We have 11 crystals of space group Fm-3m that contain oxygen. We want one whose maximum zone-centre phonon frequency without LO shift is 580.03 cm⁻¹, give or take 9.00 cm⁻¹. The maximum zone-centre phonon frequency without LO shift comes from PET-OMat-S calculations in UPET, one crystal after another. We already know the bulk modulus of every candidate from earlier calculations. Here they are.

```json
[
  {"candidate": "TaRuPb2O6", "bulk modulus (GPa)": 177},
  {"candidate": "MnZn6O8", "bulk modulus (GPa)": 146},
  {"candidate": "Ba2TaRuO6", "bulk modulus (GPa)": 162},
  {"candidate": "Sr2FeSeO6", "bulk modulus (GPa)": 126},
  {"candidate": "BaCaMn2O6", "bulk modulus (GPa)": 117},
  {"candidate": "CaRu2GeO6", "bulk modulus (GPa)": 166},
  {"candidate": "Ca2CoWO6", "bulk modulus (GPa)": 149},
  {"candidate": "Sr2FeSO6", "bulk modulus (GPa)": 136},
  {"candidate": "Sr2FeTeO6", "bulk modulus (GPa)": 119},
  {"candidate": "Ba2TiSnO6", "bulk modulus (GPa)": 145},
  {"candidate": "Sr2MnBiO6", "bulk modulus (GPa)": 127}
]
```

For crystals of space group Fm-3m that contain oxygen, a higher bulk modulus mostly means a higher maximum zone-centre phonon frequency without LO shift. We use this to choose the next candidate.

The search begins with Ba2TiSnO6, which gives 709.53 cm⁻¹.

The result is above the target. Next: a crystal with a lower bulk modulus, namely Sr2FeTeO6 (119 GPa). Result: 725.54 cm⁻¹.

Sr2FeTeO6 breaks the rule of thumb. Its result moved away from the target. Clearly bulk modulus is not the only factor. We go on. Since the result is too high, we choose a crystal with a lower bulk modulus. This is BaCaMn2O6, at 117 GPa. Its result is 576.01 cm⁻¹.

So the search ends with this crystal, close enough to 580.03 cm⁻¹.